Calculations with LDA in CP2K 2026.2 are used to find which of 9 films with (0001) faces reaches an ionisation energy of 2.5 eV, within 0.1 eV. We go through the candidates one by one. The crystal structures were relaxed beforehand with PBEsol, a different method from the one used for these values.

We start from values found in earlier calculations. The following table gives the band gap for each candidate.

```
candidate      crystal structure    film  band gap (eV)
Sc2O3(0001)                P-3m1  11.1 Å            3.8
Si3N4(0001)               P6_3/m   7.3 Å            1.9
InCu3O2(0001)               R-3m   6.5 Å            1.0
K3Sb(0001)              P6_3/mmc   5.3 Å            0.5
Y2O3(0001)                  R-3c   7.5 Å            2.9
Ge3N4(0001)               P6_3/m   6.2 Å            1.2
GaInO3(0001)                 R-3  14.1 Å            1.6
AlGaO3(0001)                 R-3  13.3 Å            3.7
In2S3(0001)                 R-3c  11.7 Å            0.7
```

We can make use of earlier results for films with (0001) faces. In those, the band gap and the ionisation energy mostly rise together, so a larger band gap points to a higher ionisation energy.

We begin with In2S3(0001). Its ionisation energy comes out as 6.9 eV. That is too high, so next we pick a crystal with a smaller band gap: K3Sb(0001), at 0.5 eV. It gives 2.5 eV. We are now within the tolerance, so this is the crystal the search was meant to find.